For Si2Ge3 (R-3m), we seek the biaxial strain in the (0001) plane that brings the density to 4.376 g/cm³, allowing a deviation of 0.020 g/cm³. The values come from VASP 6.6.1 calculations with PBEsol. Calculations are available at -2.4, -1.2, 0, +1.2 and +2.4 % and at no other settings.

The first run, at 0 %, gives 4.221 g/cm³. The value so far is too low. Since stretching a crystal usually lowers its density, the next setting is -1.2 %, which gives 4.302 g/cm³. According to a straight line through the two most recent results, the target lies at about -2.3 %. Since the nearest setting available is -2.4 %, the next run is made there and gives 4.386 g/cm³. That is close enough to the target of 4.376 g/cm³, so no further run is needed.